Goal: find the thickness of a film with (001) faces at which VSi2 (Fddd) has a density of states near the Fermi level of 1.1 states/eV per atom within 0.1 states/eV per atom, using LDA calculations in VASP. Sampling is restricted to 6.2, 8.3, 10.4 and 12.5 Å, with nothing in between.

Starting at 10.4 Å yields 0.8 states/eV per atom.

Since the value is too low and a single run cannot tell the direction, 6.2 Å is tried next, giving 1.1 states/eV per atom. The target of 1.1 states/eV per atom is met within the tolerance, and the search is complete after two runs.